The task is to find, among 15 crystals that contain tungsten, one with a formation energy of -1.9895 eV/atom ± 0.0900 eV/atom. Candidates are calculated one by one with r2SCAN in VASP 6.6.1.

The mean atomic mass of each candidate is listed below. These values are already known.

| candidate | structure | mean atomic mass (u) |
|---|---|---|
| Nb2W3 | I4/mmm | 147 |
| NbWMo6 | Pmmm | 107 |
| ScHfVW2Mo | Cm | 123 |
| TiVW2C2 | Pm | 82 |
| WP2 | Pa-3 | 82 |
| Cu5W | P6_322 | 84 |
| CoW4P | P4/mcc | 138 |
| V2RuWO10 | Pmn2_1 | 39 |
| Zr2WSi2 | P4/mbm | 84 |
| WMoSi4 | P4/mmm | 65 |
| NbW2Mo3 | C2/m | 125 |
| WP | zinc blende | 107 |
| Ti2VWS8 | Cmm2 | 49 |
| ZrWN2 | R-3m | 76 |
| NbWO4 | Cmmm | 57 |

Earlier results on crystals that contain tungsten give a trend. Where the mean atomic mass is higher, the formation energy is mostly higher. The choice of candidate follows it. CoW4P goes first and gives -0.0598 eV/atom. The value is too high. So the next pick is WMoSi4, whose mean atomic mass is lower, at 65 u. It gives -0.3849 eV/atom. This is above the target. A candidate with a lower mean atomic mass is needed, and V2RuWO10 (39 u) is chosen. It gives -1.9693 eV/atom. This crystal matches the target. The search ends after three runs.